For Al2Ga3InAs6 (P31m), we look for the share of As replaced by N that brings the band gap to 0.81 eV, allowing a tolerance of 0.08 eV. Each run is an AM05 calculation in SIESTA. The crystal structures used here had been relaxed beforehand with PBEsol. For this question, results are available only for 0, 33.3, 66.7, 83.3 and 100 %.

Our starting point is 0 %. There the result is 0.57 eV. Since the first run sat at an extreme setting and gave too low a value, only one direction is left to search. The next run used 66.7 %. It gave 1.32 eV. A straight line through the last two runs reaches the target at about 21 %. The nearest setting available is 33.3 %, which gives 0.82 eV. The result is within the tolerance of the target value, so no further runs are needed. In total the search took three runs.